We seek the biaxial strain in the (111) plane at which Cu2O (Pn-3m) has a volume per atom of 12.90 Å³, within 0.01 Å³. The answer comes from rigid-ion Morse calculations in LAMMPS 22 Jul 2025. The calculations can be done at -1.2, 0, +1.2 and +2.4 % only.

At 0 %, the first run yields 12.98 Å³.

The current result is too high. Because stretching a crystal usually gives it more volume, the search turned to −1.2 %, which gave 12.89 Å³. This matches the target within the tolerance, so the search ends after two runs.